The goal is a transverse strain of 0.30 % for Ni2Pt4Ge3 (Amm2), with a tolerance of 0.05 %, and the setting we vary is the strain along [001] under uniaxial stress. Each run is a PBEsol calculation in VASP 6.6.1. The set of possible runs is limited to -1, -0.5, +0.5 and +1 %.

So first we try +1 %. That gives -0.51 %. The value so far is too low. We know that a crystal that is stretched in one direction usually shrinks across it, so the next setting should lie on the side that corrects this. That points to -0.5 %, which gives 0.27 %. With 0.27 % at -0.5 %, the target is met, after two runs altogether.